You wanted to know which of the 8 films that contain indium has an ionisation energy of 5.4 eV, within 0.1 eV. Since the ionisation energy has to be calculated for one candidate at a time, I ran them one after another with r2SCAN+D3(BJ) in GPAW 26.7.0. Before these calculations, the structures were relaxed with PBE.

The table below lists the band gap of each candidate, taken from earlier calculations.

| candidate | crystal structure | film | band gap (eV) |
|---|---|---|---|
| Na2InCuP2(001) | – | 7 Å, Na at the surface | 0.5 |
| GaInAsP(11-20) | P3m1 | 4.1 Å | 2.2 |
| GaIn2As3(11-20) | P3m1 | 4.3 Å | 1.8 |
| GaInAs2(11-20) | P3m1 | 4.2 Å | 2.0 |
| CuInS2(110) | I-42d | 7.9 Å | 0.9 |
| InN(11-20) | wurtzite | 9.0 Å | 0.6 |
| Al5In2N7(0001) | – | 15 Å, In at the surface | 0.4 |
| Li2InCuP2(001) | – | 7 Å, Li at the surface | 1.0 |

For films that contain indium, earlier results show the band gap and ionisation energy mostly rise together: where the band gap is larger, the ionisation energy is mostly higher as well. That guided the choice.

For Li2InCuP2(001), the first one I calculated, the result was 3.5 eV. To bring the value up, the next candidate needed a larger band gap, so I took GaInAs2(11-20) (2.0 eV), which gave 5.7 eV. On a straight line through the previous two points the target falls at a band gap of about 1.9 eV. Taking the nearest candidate left, GaIn2As3(11-20) (1.8 eV), gave 5.4 eV. This is therefore the crystal the search was meant to find, reached after three runs.